The aim here is a band gap of 8.54 eV for CO2 (Pnma), accurate to 0.01 eV, and the setting to vary is the pressure. All runs use HSE06+D3 in VASP. It is worth stating the constraint explicitly: the only settings available for runs are 0, 1, 2 and 3 GPa.

The first calculation is done at 0 GPa. It gives 8.37 eV.

The first run used a setting at one end of the available range, and its value came out too low. Only settings on one side remain, so the next run uses 2 GPa. It gives 8.54 eV.

That lies within the tolerance of the target, so the search ends here.